# Searching crystals of four elements for a chosen formation energy

We ask which of 12 crystals of four elements has a formation energy of -1.67 eV/atom, within 0.10 eV/atom. The formation energy is calculated with PBEsol in VASP, one candidate at a time.

As a starting point, the following table gives the volume per atom of each candidate, taken from earlier calculations.

| candidate | volume per atom (Å³) |
|---|---|
| YTiTa2O8 (C2) | 11.243 |
| Na2BiPO6 (R-3) | 10.709 |
| Na2PdBr3Cl (Amm2) | 26.440 |
| Zr2TiNbSi4 (Pmmm) | 16.128 |
| LaYGa2O6 (Fm-3m) | 11.239 |
| Zr2HfTa2N5 (R-3m) | 11.135 |
| Mg2CdAsP (Pmm2) | 20.326 |
| Ta2NbAs2P (Pm) | 17.587 |
| In2CuAgS4 (P-4m2) | 22.268 |
| Zn4SnTe4Se (R3m) | 25.096 |
| Al2Co2CuRh (P-4m2) | 14.855 |
| GaCuW2O8 (P2) | 10.672 |

For crystals of four elements, earlier results indicate that the formation energy is mostly higher where the volume per atom is larger. This relation helps in choosing which candidate to try.

A first calculation on In2CuAgS4 yields -0.46 eV/atom. Since the value is too high, we move to a crystal with a smaller volume per atom, namely Al2Co2CuRh at 14.855 Å³. Its result is 0.11 eV/atom. Contrary to the expected tendency, Al2Co2CuRh lies further from the target. The volume per atom alone does not decide the outcome, and we continue. Being above the target, this result leads us to GaCuW2O8, which has a smaller volume per atom of 10.672 Å³. The calculation returns -1.91 eV/atom. Fitting a straight line to the last two results places the target at a volume per atom of about 11.169 Å³. Among those left, Zr2HfTa2N5 with 11.135 Å³ comes closest, and the calculation returns -1.63 eV/atom. This crystal is therefore the one being looked for, and the search stops.